Target: a work function of 5.496 eV for HfSn2Te3SeS2 (single layer), within 0.007 eV. Setting: biaxial strain in its plane. Method: PBE in VASP. For this, the options are -1, -0.5, 0, +0.5 and +1 %, with nothing outside that list.

The search opens with a run at −1 %. The result is 5.394 eV. Run one used an extreme setting, and its value was too low. That leaves settings on one side only, and −0.5 % comes next, giving 5.427 eV. Using a straight line through the two latest runs, the estimate is about +0.55 %. The nearest setting available is +0.5 %. Result: 5.493 eV. That is within tolerance of the target, so the search stops here after three runs.